Which pressure gives YInPt2P (P4/nmm) a mean nearest-neighbour distance of 2.568 Å, within 0.004 Å? Each run is a PBEsol calculation in VASP. Only the settings 0, 5, 10 and 15 GPa are open for runs.

The first run, at 0 GPa, gives 2.629 Å. Current value: too high. It is known that pressure usually brings the atoms closer together. This points to 5 GPa as the next setting, and it gives 2.602 Å. On a straight line through the last two runs, the target falls at about 11.3 GPa. The run at 10 GPa, closest to that, gives 2.578 Å. Right direction, not far enough. Next at 15 GPa: 2.557 Å. No setting meets the tolerance. The target of 2.568 Å lies between the results for 10 GPa and 15 GPa, two neighbouring settings, but neither is close enough. The closer one is 10 GPa, at 2.578 Å. A straight line between the two results reaches 2.568 Å at about 12.4 GPa.